The question: at which pressure does the minimum direct gap of AlBP2 (P-4m2) reach 1.20 eV, within 0.01 eV? Calculations with HSEsol in VASP answer it. The crystal structures were relaxed beforehand with PBEsol. Only the settings 0, 5, 10 and 15 GPa are open to us.

The search starts at 0 GPa, which gives 1.37 eV.

The first run used an extreme setting. Its value is too high. Only settings on one side remain. The next run uses 5 GPa. It gives 1.28 eV.

The last two runs define a straight line. That line hits the target at roughly 9.4 GPa. The run at 10 GPa, the nearest setting, gives 1.19 eV.

This falls within the tolerance. No further runs are needed.